Which of 16 crystals that contain hafnium has a Debye temperature of 475.79 K, within 10.00 K? The Debye temperature is calculated for one candidate at a time with PET-OMat-S in UPET.

The mean atomic mass of each candidate is known in advance and given below.

```
candidate,mean atomic mass (u)
HfIrSi2 (Pmma),106.72
ZrHf2C2N (P2/m),81.04
Zr2HfC (P6_3/mmc),93.24
Hf2SiGeO8 (Cmm2),48.81
Hf2Nb3N5 (R-3m),70.57
Zr7HfC6N2 (C2/m),57.32
HfSiGe2O8 (C2),39.99
BaHfBiSb (R3m),161.64
Hf6CN5 (C2/m),96.08
Hf4CN (Cmmm),123.33
ZrHf3Si3Ge (Pm),97.95
Hf2Ta3N5 (R-3m),96.99
Hf2Ni8AsP3 (Amm2),71.03
Hf2NbCN2 (P3m1),81.65
HfFePd6 (P4/mmm),109.11
Hf2TiNbO8 (C2/m),52.15
```

Among crystals that contain hafnium, a higher mean atomic mass has mostly gone with a lower Debye temperature in earlier results, and the search uses this. The first calculation, for Hf4CN, gives a Debye temperature of 360.44 K. The last result is below the target, so Hf6CN5 follows, whose mean atomic mass of 96.08 u is lower. It yields 480.18 K. This is the crystal the search was looking for. It took two runs.